### The volume per atom of SiSn (Cm) as a function of biaxial strain in the (010) plane

Using PBEsol in GPAW 26.7.0, we search for the biaxial strain in the (010) plane that gives SiSn (Cm) a volume per atom of 26.24 Å³, within 0.07 Å³. Calculations were possible only at -2, -1, 0, +1 and +2 %.

Our first run is at -1 %, and it comes out at 26.41 Å³. The value so far is too high. Since stretching a crystal usually gives it more volume, the next setting should lie on the side that corrects this, so we try -2 %, which gives 26.08 Å³. The settings -2 % and -1 % are neighbours, and the target of 26.24 Å³ lies between their results, yet neither result falls within the tolerance. The closer of the two is -2 %, with 26.08 Å³. A straight line between the two results reaches 26.24 Å³ at about -1.5 %.